### Screening of films with (110) faces that contain oxygen for a wanted ionisation energy

Which of 17 films with (110) faces that contain oxygen has an ionisation energy of 5.9 eV, within 0.2 eV, is determined with HSE06@PBE in GPAW 26.7.0, the ionisation energy being calculated for one candidate at a time. All calculations were performed on structures relaxed with LDA.

The table below lists the band gap of the candidates as known from earlier calculations.

```
candidate	crystal structure	film	band gap (eV)
CsKO(110)	half-Heusler	9.3 Å	2.323
Si2N2O(110)	Cmc2_1	18.7 Å	5.306
SiO2(110)	rutile	8.8 Å	5.621
MgCd3O4(110)	–	14 Å, Mg at the surface	1.478
Si6AsN5O3(110)	–	14 Å, As at the surface	1.540
Si6SbN5O3(110)	–	14 Å, Sb at the surface	1.228
ZrSiO4(110)	I4_1/amd	7.0 Å	6.298
SrO(110)	rock salt	7.2 Å	3.180
In2Si2O7(110)	C2/m	10.3 Å	4.371
CdO(110)	–	14 Å, Cd at the surface	1.018
Mg3Cd2O5(110)	–	8 Å, Cd at the surface	2.364
MgZnO2(110)	P4/mmm	12.6 Å	3.241
NbBO4(110)	I4_1/amd	6.5 Å	4.844
Ta2O5(110)	Cmmm	7.3 Å	4.674
MgO(110)	zinc blende	6.4 Å	4.559
CaO(110)	rock salt	13.3 Å	3.654
ZrO2(110)	I4_1/amd	5.6 Å	5.855
```

Among films with (110) faces that contain oxygen, a higher ionisation energy is mostly seen where the band gap is larger, according to earlier results. This guides the selection.

An ionisation energy of 9.0 eV is obtained for the first candidate, ZrSiO4(110). Too high a value is obtained, so the search moves to a smaller band gap. For MgZnO2(110), with 3.241 eV, the result is 5.8 eV. With this result, the search is concluded. This crystal meets the target.